We ask at which strain along [001] under uniaxial stress the Fermi velocity of NiSi2 (fluorite) reaches 6.570 ×10⁵ m/s, within 0.020 ×10⁵ m/s. PBEsol calculations in VASP 6.6.1 answer this. Calculations are available only at -4.5, -3, -1.5 and 0 %.

The first run, at 0 %, gives 6.676 ×10⁵ m/s.

The search began at an end of the available settings. That result exceeds the target. The next candidate is -1.5 %, on the only side left. It yields 6.613 ×10⁵ m/s.

The last two runs suggest, by a straight line, about -2.5 %. The closest setting we can use is -3 %. It yields 6.538 ×10⁵ m/s.

No setting meets the tolerance. The target of 6.570 ×10⁵ m/s lies between the results for -3 % and -1.5 %, two neighbouring settings. The closer one is -3 %, with 6.538 ×10⁵ m/s. A straight line between the two results reaches the target near -2.4 %.